The task is to pick from 15 crystals of space group P312 that contain oxygen the one whose density is 6.57 g/cm³, to within 0.10 g/cm³. Each candidate in turn is calculated with PBEsol, using VASP.

As a guide, here is the known mean atomic mass of every candidate.

```
candidate  mean atomic mass (u)
SrMnWO6                   46.93
GaWBiO6                   62.06
SrBiSbO6                  57.15
Zr3Hf3O2                 105.14
PbSbAsO6                  55.54
CaHfMoO6                  45.61
GaBiSO6                   45.20
ScInCu2O4                 43.86
Zr6CO                     71.92
GaBiSeO6                  50.41
Ti3O                      39.90
ScGaCu2O4                 38.22
BaBiAsO6                  57.47
BaTaSbO6                  59.56
SrMnSeO6                  35.28
```

Earlier results for crystals of space group P312 that contain oxygen link the two properties: a higher mean atomic mass usually means a higher density. We use this to choose. First comes PbSbAsO6, with a result of 6.71 g/cm³. The result exceeds the target, so a lower mean atomic mass is needed. GaBiSeO6 has 50.41 u and gives 6.94 g/cm³. GaBiSeO6 breaks the rule, since its result moved away from the target. The mean atomic mass alone does not decide. We continue. Since the value is too high, the next candidate has a lower mean atomic mass. That is GaBiSO6, with 45.20 u. Its result is 6.66 g/cm³. That matches the target of 6.57 g/cm³. The search ends here.